## Target density among crystals of space group P1

Task: find which of 14 crystals of space group P1 has a density of 5.0 g/cm³ within 0.1 g/cm³, calculating the density with r2SCAN in VASP for one candidate at a time. The mean atomic mass, already known, is listed for each candidate:

```
candidate	mean atomic mass (u)
Sc3Al2InN6	32.31
CdHg5Te6	156.75
Ga6In2SbAsP6	64.41
Si6Ge3Sn3N16	34.52
MgZn3Si2Ge2O12	30.69
Al3Ga3As4P2	54.31
Zn4Sn4Sb2AsP5	75.60
Al5Ga3In4As6P6	59.95
Si3Ge5SnPb	77.33
SiGeO4	27.45
Si2Sn2Se7S	73.20
V4AlGaBi2O16	40.60
Mg5ZnAl4N8	22.60
ZnCd6HgSe8	98.26
```

Guide: for crystals of space group P1, earlier results show a higher density mostly where the mean atomic mass is higher.

1. First: SiGeO4, giving 2.5 g/cm³.
2. Below the target, so a higher mean atomic mass is needed: ZnCd6HgSe8, at 98.26 u, gives 5.8 g/cm³.
3. The last two results, joined by a straight line, point to a mean atomic mass near 81.09 u. Si3Ge5SnPb, at 77.33 u, comes nearest and gives 5.3 g/cm³.
4. A straight line through the last two results puts the target at a mean atomic mass of about 64.77 u. Nearest among those left is Ga6In2SbAsP6 (64.41 u), which gives 4.7 g/cm³.
5. By a straight line through the last two results, the target lies at a mean atomic mass of about 70.87 u, so Si2Sn2Se7S (73.20 u) is next: 4.2 g/cm³.
6. Against the rule of thumb, Si2Sn2Se7S lands further from the target. Mean atomic mass alone does not decide, and the search goes on. Since the value falls short of the target, Zn4Sn4Sb2AsP5 comes next, with a higher mean atomic mass of 75.60 u. It gives 5.0 g/cm³.

This is the crystal sought. The search took six runs.